### A target elastic constant C11 among crystals that contain bismuth

Which of the 12 crystals that contain bismuth has an elastic constant C11 of 41.44 GPa, within 8.00 GPa? We calculate the elastic constant C11 of one candidate after another with MACE-MPA-0 in MACE 0.3.16. The following table gives the formation energy of every candidate, as found in earlier calculations.

| candidate | structure | formation energy (eV/atom) |
|---|---|---|
| KRu2BiO6 | P4/mmm | −1.21 |
| MgTiBi2O6 | R-3 | −2.21 |
| RbFe2Bi2 | I4/mmm | 0.17 |
| GaAu2BiO4 | P-3m1 | −0.94 |
| Zr5Bi3Sb | P6_3/mcm | −0.44 |
| NaTi2BiO6 | P4mm | −2.58 |
| Bi2TeO6 | R-3 | −1.29 |
| TiAlBi2O6 | P4/mmm | −2.14 |
| AlGaBi2O6 | R3 | −1.94 |
| GaBiSbAs | R3m | 0.06 |
| Ca4BiAsO | I4mm | −1.66 |
| Al4Bi2SbAs | P-4m2 | −0.08 |

Since earlier results for crystals that contain bismuth show that a higher formation energy mostly comes with a lower elastic constant C11, we choose the next candidate with this in mind. For the first candidate, NaTi2BiO6, the calculation gives 185.68 GPa. The result is too high, so we pick GaAu2BiO4, which has a higher formation energy of −0.94 eV/atom. Its calculation gives 99.06 GPa. Drawing a straight line through the last two results, we expect the target near a formation energy of 0.15 eV/atom. The closest remaining candidate is RbFe2Bi2 (0.17 eV/atom), which yields 39.65 GPa. This is the crystal we were looking for, so the search ends here after three runs.